This search runs through 12 crystals of space group F-43m that contain sulfur one at a time, calculating the volume per atom with PBE in GPAW, until one gives 16.6 Å³ within 0.4 Å³.

The candidates and their known mean atomic masses:

\begin{tabular}{lr}
\hline
candidate & mean atomic mass (u) \\
\hline
ZnIn4HgS8 & 70 \\
PtTeS & 118 \\
Cr4FeCuS8 & 42 \\
Ni4GeS8 & 43 \\
V4GeS8 & 41 \\
GaIn4CuS8 & 61 \\
VCr4CuS8 & 41 \\
LiMn4CuS8 & 39 \\
InBSF4 & 33 \\
Al5AuS8 & 42 \\
ZnCo4CuS8 & 44 \\
NbTeS & 84 \\
\hline
\end{tabular}

The choice of the next candidate follows a trend from earlier results for crystals of space group F-43m that contain sulfur: where the mean atomic mass is higher, the volume per atom is mostly larger as well. The search starts with V4GeS8, which gives 17.7 Å³. Too high. A crystal with a lower mean atomic mass is chosen, InBSF4 (33 u), and gives 13.4 Å³. A straight line through the two latest results gives a mean atomic mass of about 39 u. LiMn4CuS8 comes nearest with 39 u, and its result is 16.8 Å³. The search ends with this crystal.